Density of Ga3As2N (I-4m2) as a function of biaxial strain in the (001) plane

For Ga3As2N (I-4m2), we look for the biaxial strain in the (001) plane at which the density equals 5.52 g/cm³ within a tolerance of 0.01 g/cm³. The answer is found by running r2SCAN calculations in VASP 6.6.1 at several settings. Calculations in this data set can be run only at -0.8, 0, +0.8 and +1.6 %, and no intermediate settings are available.

The initial run is made at 0 % and gives 5.61 g/cm³. The value so far was too high, and since stretching a crystal usually lowers its density, the search moved to +0.8 %, which gave 5.56 g/cm³. From a straight line through the previous two points, the target should lie at about +1.44 %. The run at +1.6 %, the closest setting available, returns 5.52 g/cm³. That result lies close enough to the target of 5.52 g/cm³, and no further runs were needed.